For Li2S (antifluorite), the minimum direct gap is to reach 3.985 eV, within 0.020 eV. The biaxial strain in the (110) plane needed for this is found with PBE calculations in VASP. Values can be obtained at 0, +1.2, +2.4 and +3.6 %, but not in between.

A first run is made at 0 %. The result is 4.267 eV. Too high a result at the end of the range leaves only one direction open. The first run gave such a result. The next run therefore uses +1.2 %. It yields 4.128 eV. A linear estimate from the last two runs puts the target near +2.4 %. The closest available setting is +2.4 %, which gives 3.980 eV. That is within the tolerance, so no further run is needed.

All runs described above are collected in the following table. They appear in the order of calculation.

```
strain (%)  minimum direct gap (eV)
0                             4.267
1.2                           4.128
2.4                           3.980
```